Search over share of As replaced by Sb for a prescribed lattice parameter a of GaIn4As5 (Imm2)

The aim here is to find the share of As replaced by Sb for which GaIn4As5 (Imm2) has a lattice parameter a of 4.24 Å, to within 0.02 Å. Calculations were carried out with VASP 6.6.1 at the PBEsol level. Runs are available at 0, 40, 60, 80 and 100 % and at no other settings.

Starting at 80 %, we obtain 4.50 Å. The value exceeds the target. To establish the direction of change, we ran a second calculation at 40 %, which yields 4.37 Å. As the value moved towards the target without reaching it, we went on to 0 %, where the result is 4.25 Å. As this falls within the tolerance, the search stops, having taken three runs in total.